### Finding a target effective electron mass among crystals of space group I4/mmm

I am searching 9 crystals of space group I4/mmm for an effective electron mass of 0.557 mₑ, within 0.007 mₑ, calculating one candidate at a time with LDA in Quantum ESPRESSO. Before these runs, the structures were relaxed with PBEsol.

From earlier calculations I already have the minimum direct gap of each candidate:

| candidate | minimum direct gap (eV) |
|---|---|
| Rb3Ca2Cl7 | 4.796 |
| BaO2 | 2.034 |
| KLiO | 1.545 |
| KCuO | 1.360 |
| KAgO | 1.652 |
| Sr2ZnN2 | 0.778 |
| Ca2SiO4 | 4.990 |
| CaO2 | 2.928 |
| SrO2 | 2.703 |

From what I have seen before for crystals of space group I4/mmm, the minimum direct gap and the effective electron mass tend to rise together. I pick candidates on that basis.

For KLiO, the first candidate, the result is 0.484 mₑ. That falls short, so I went to a larger minimum direct gap with BaO2 (2.034 eV): 0.553 mₑ. Good enough: this crystal meets the target, and it took two runs.